Aim of this series: the thickness of a film with (100) faces giving VO2 (rutile) a surface energy of 1.086 J/m² within 0.010 J/m², found from runs with LDA in VASP 6.6.1. Settings available for the runs: 4.5, 6.8, 9.1 and 11.3 Å. Nothing in between could be run.

The first run, at 9.1 Å, gave 1.010 J/m². Too low. With only one point the direction was not known, so a second run followed at 4.5 Å, giving 1.236 J/m². The target lay between the results at 4.5 Å and 9.1 Å, so the next run was at 6.8 Å, between them. It gave 1.093 J/m². This result was close enough to the target of 1.086 J/m², within the tolerance, and the search was finished.